The aim is a density of states near the Fermi level of 0.468 states/eV per atom (within 0.010 states/eV per atom) among 11 sheets that contain molybdenum. PBE calculations in the unnamed plane-wave code treat one candidate at a time. From earlier calculations, the mean nearest-neighbour distance of every candidate is already known and is given in the following table.

```json
[
  {"candidate": "TaNbMo2Se8", "mean nearest-neighbour distance (Å)": 2.566},
  {"candidate": "MoSnS4", "mean nearest-neighbour distance (Å)": 2.452},
  {"candidate": "TaVMo2Se8", "mean nearest-neighbour distance (Å)": 2.531},
  {"candidate": "NbMoS4", "mean nearest-neighbour distance (Å)": 2.432},
  {"candidate": "ReMoO6", "mean nearest-neighbour distance (Å)": 1.803},
  {"candidate": "TiTaMo2Se8", "mean nearest-neighbour distance (Å)": 2.554},
  {"candidate": "TaWMo2Se8", "mean nearest-neighbour distance (Å)": 2.555},
  {"candidate": "NbMoSeS3", "mean nearest-neighbour distance (Å)": 2.451},
  {"candidate": "MoSnSe3S", "mean nearest-neighbour distance (Å)": 2.529},
  {"candidate": "ZrTaMo2Se8", "mean nearest-neighbour distance (Å)": 2.579},
  {"candidate": "MoTe2", "mean nearest-neighbour distance (Å)": 2.747}
]
```

Within sheets that contain molybdenum, previous results link a larger mean nearest-neighbour distance mostly to a higher density of states near the Fermi level. The next candidate is chosen with this in mind.

Starting with ZrTaMo2Se8 yields 0.654 states/eV per atom.

A smaller mean nearest-neighbour distance is needed, and NbMoS4 (2.432 Å) is calculated next, returning 0.475 states/eV per atom.

Matching the target of 0.468 states/eV per atom, this crystal is the one sought, found after two runs.